SnSiO4 (Cmmm): finding the biaxial strain in the (010) plane that gives the wanted mean nearest-neighbour distance

For SnSiO4 (Cmmm), at which biaxial strain in the (010) plane does the mean nearest-neighbour distance come to 1.818 Å within 0.002 Å? This is settled by rigid-ion Morse calculations in LAMMPS. Only -1.5, -0.75, 0, +0.75 and +1.5 % are on offer as run settings.

The first run, at 0 %, gives 1.842 Å.

Because stretching a crystal usually moves its atoms apart, and the current value is too high, −1.5 % is the setting to try next. It gives 1.819 Å. Inside the tolerance, so no further runs are needed. Two runs in all.